Among 8 crystals that contain nitrogen, we searched for one with an electronic permittivity of 5.989 to within 0.100. Each candidate was calculated in turn with LDA as implemented in VASP. Structural relaxation was carried out earlier with a separate method, r2SCAN.

For each candidate, the band gap has been calculated previously. The values are collected below.

| candidate | structure | band gap (eV) |
|---|---|---|
| Mg3N2 | R-3c | 1.4 |
| CdCN2 | R-3m | 2.2 |
| HfZnGa2N4 | I-42m | 2.2 |
| Si3N4 | P6_3/m | 4.2 |
| CuBC4N4 | P-43m | 3.3 |
| Mg2ZnC3N6 | C2/m | 2.8 |
| MgZn2C3N6 | C2/m | 2.3 |
| B2PN | R3m | 0.3 |

Among crystals that contain nitrogen, a larger band gap mostly goes with a lower electronic permittivity, according to earlier results. We use this to guide the search.

B2PN was calculated first and gave an electronic permittivity of 7.672. The value was too high. The next candidate, Mg3N2, has a larger band gap of 1.4 eV, and it gave 6.025. It is therefore the crystal that was looked for. The search required two runs.